Exercise: at which biaxial strain in the (001) plane does the mean nearest-neighbour distance of ScTaSiGeO8 (I-4m2) reach 1.7570 Å, within 0.0008 Å? We answer this with r2SCAN calculations in VASP 6.6.1. Consider only 0, +0.8, +1.6 and +2.4 %, since runs at any other setting are not possible here.

At +0.8 %, the calculation yields 1.7522 Å.

The value so far is too low. Since stretching a crystal usually moves its atoms apart, the next setting is +1.6 %. It gives 1.7575 Å.

Since this agrees with the target 1.7570 Å within the tolerance, the search stops here.